The mean nearest-neighbour distance of LiFeF4 (I4_1/amd) should come to 1.8493 Å, within 0.0030 Å. I searched for the pressure that does this, using SevenNet-0 in SevenNet 0.13.0. We can only run it at 0, 2.5, 5 and 7.5 GPa.

First I tried 0 GPa. The result was 1.8752 Å. The value so far is too high. We know that pressure usually brings the atoms closer together. So I tried 5 GPa next. It gives 1.8286 Å. A straight line through the two latest results hits the target near 2.8 GPa. The nearest setting is 2.5 GPa, and there the result was 1.8494 Å. This lies within the tolerance of the target. The search took three runs.

The table below lists every run in order.

| pressure (GPa) | mean nearest-neighbour distance (Å) |
|---|---|
| 0 | 1.8752 |
| 5 | 1.8286 |
| 2.5 | 1.8494 |